Objective: identify which of 8 crystals of space group Pm-3m has a maximum zone-centre phonon frequency without LO shift of 361.3 cm⁻¹, within 10.0 cm⁻¹. The maximum zone-centre phonon frequency without LO shift is calculated with PET-MAD-S 1.6 in UPET 0.3.1, one candidate at a time.

For each candidate, bulk modulus is already available from earlier calculations:

```
candidate  bulk modulus (GPa)
ZrHf3N4                 225.1
Ti4BN3                  252.2
BaSr3F8                  69.0
Y4PTe3                   65.7
Sc3AlN4                 213.9
Sc3CdC                   91.9
Hf3CdN4                 237.1
Ti3InN4                 257.9
```

Among crystals of space group Pm-3m, bulk modulus and maximum zone-centre phonon frequency without LO shift mostly rise together in earlier results: a higher bulk modulus goes with a higher maximum zone-centre phonon frequency without LO shift. The search uses this.

Starting with Sc3CdC, the calculated maximum zone-centre phonon frequency without LO shift is 461.3 cm⁻¹. The last value is too high. Moving to a lower bulk modulus, the next candidate is Y4PTe3, with 65.7 GPa. It gives 187.8 cm⁻¹. Joining the last two results by a straight line gives a bulk modulus of roughly 82.3 GPa for the target. The closest candidate left is BaSr3F8, with 69.0 GPa. It gives 354.3 cm⁻¹. This crystal satisfies the requirement, so no further candidates are checked. Total: three runs.